This brief looks for the biaxial strain in the (001) plane at which CdTe (zinc blende) has a volume per atom of 35.57 Å³, to within 0.05 Å³. The calculations use r2SCAN and are run with VASP. For reference, the available settings are -1.5, 0, +1.5 and +3 %, and no others.

At +3 %, the first calculation yields 35.84 Å³. The value so far is too high. Since stretching a crystal usually gives it more volume, the next run moves to 0 %, which gives 35.26 Å³. A linear estimate from the last two runs puts the target near +1.6 %. The closest setting that can be used is +1.5 %, and it gives 35.58 Å³. The result meets the target within the tolerance, which ends the search after three runs.